## Finding the biaxial strain in the (0001) plane that gives AlBN2 (P3m1) a chosen strain normal to the plane

Which biaxial strain in the (0001) plane gives AlBN2 (P3m1) a strain normal to the plane of 0.59 %, within 0.07 %? We find out by calculation with PET-MAD-S 1.6 in UPET. Only the settings -2, -1, +1 and +2 % are open to us.

At +1 %, the first run yields −0.33 %. At this point the value is too low. A known fact helps here: a crystal that is stretched in a plane usually gets thinner across it. It points the search toward −1 %. The value for −1 % is 0.32 %. A straight line through the last two runs reaches the target at about −1.8 %. The nearest available setting is −2 %. It gives 0.63 %. The target was 0.59 %. This result lies within the tolerance, so we stop after three runs.